Goal: the biaxial strain in the (0001) plane where ZnSnO3 (R-3)'s minimum optical phonon frequency comes to 114.06 cm⁻¹, within 1.00 cm⁻¹. Calculations are done with rigid-ion Morse in LAMMPS 22 Jul 2025. Runs are possible only at 0, +1, +2 and +3 %.

We begin at +1 % and get 121.51 cm⁻¹. The result is too high. To find which way to go, the next run is at +3 %. It gives 106.41 cm⁻¹. The last two runs give a straight line. It reaches the target at about +2.0 %. We run at +2 %, the nearest setting, and get 114.00 cm⁻¹. That is close enough. The search took three runs.